Finding the pressure at which TaSO (Cmmm) reaches a target volume per atom

At which pressure does TaSO (Cmmm) attain a volume per atom of 15.102 Å³ within 0.030 Å³? I address this question with PBE in CP2K. Calculations were feasible at 0, 2, 4, 6 and 8 GPa and at no other setting.

I start at 0 GPa and obtain 15.438 Å³.
At this point my result was too high. It is known that pressure lowers the volume per atom, so the next setting I chose was 2 GPa, and it yielded 15.262 Å³.
Drawing a straight line through the two most recent results, I place the target at about 3.8 GPa. The calculation at 4 GPa, the closest setting available, yields 15.096 Å³.
This matches the target of 15.102 Å³ within the tolerance, so I stopped the search after three runs.